Among 11 crystals of space group Cm, I want one whose effective hole mass is 0.108 mₑ, within 0.020 mₑ. I run LDA in CP2K, one candidate after another. Known minimum direct gaps of the candidates, from earlier calculations:

| candidate | minimum direct gap (eV) |
|---|---|
| Al3GaIn2N6 | 1.792 |
| Ga4Se3S | 0.909 |
| Al4Se3S | 1.419 |
| Ga3AsP2 | 0.994 |
| AlIn3As2P2 | 0.491 |
| Mg7HgSe2S6 | 1.751 |
| Si13Ge | 0.707 |
| Al2InSb2As | 0.650 |
| ScIn2BN4 | 0.750 |
| Sc2GaInS6 | 1.520 |
| Al4SbAs3 | 1.198 |

Earlier results for crystals of space group Cm show that those with a larger minimum direct gap mostly have a larger effective hole mass. I use this to choose candidates.

1. First candidate: Sc2GaInS6. Result: 0.611 mₑ.
2. That is above the target. Next is AlIn3As2P2, with a smaller minimum direct gap of 0.491 eV. Result: 0.101 mₑ.

So this is the one, and I stop here.